Looking through crystals that contain mercury for the required density

I have 13 crystals that contain mercury to choose from, and I want one with a density of 6.53 g/cm³ within 0.10 g/cm³. I compute the density for one candidate at a time, with PET-OMat-S in UPET 0.3.1. Here is the mean atomic mass of every candidate, known in advance.

```
candidate        structure  mean atomic mass (u)
Ba2MnHgO4           P4/mmm                 74.27
Mn2HgGe               Pmmm                 95.77
Ag2HgSnSe2S2          Amm2                 94.64
HgZnTe2             P6_3mc                130.29
AlHgSbS                R3m                 95.35
Mg2HgTe3             I-4m2                105.33
ZnHgAs        half-Heusler                113.63
MgCdHg2Te3S             Pm                119.09
Zn2HgTe3        I2_12_12_1                119.02
Hg7Te5Se2              R3m                157.15
Mg5HgTeSe5            P3m1                 70.38
Ga2HgSe4               I-4                 93.70
Zn4HgSnS6            P-3m1                 64.43
```

Earlier results for crystals that contain mercury indicate that the density tends to be higher when the mean atomic mass is higher, so I chose candidates with this in mind.

1. The first calculation, for Mg2HgTe3, gives 4.96 g/cm³.
2. The value is below the target. I therefore chose HgZnTe2, with its higher mean atomic mass of 130.29 u, and got 6.53 g/cm³.

I therefore ended the search here, since this is the crystal I set out to find.